For W2MoSi6 (C222), we look for the share of Si replaced by Ge that brings the volume per atom to 13.700 Å³, allowing a deviation of 0.100 Å³, and we do so by running PW91 calculations in VASP. In answering this, we are restricted to the settings at which a run can be made, namely 0, 33.3, 50, 83.3 and 100 %.

The first run, at 100 %, gives 15.575 Å³. A value that is too high at an end of the range tells us which way to go, since settings exist on one side only. The next step is 50 %, and this run gives 14.600 Å³. A linear estimate from the last two runs places the target near 4 %. The nearest setting we can use is 0 %, and there the calculation gives 13.662 Å³. The result therefore lies close enough to the target of 13.700 Å³, and we stop after three runs.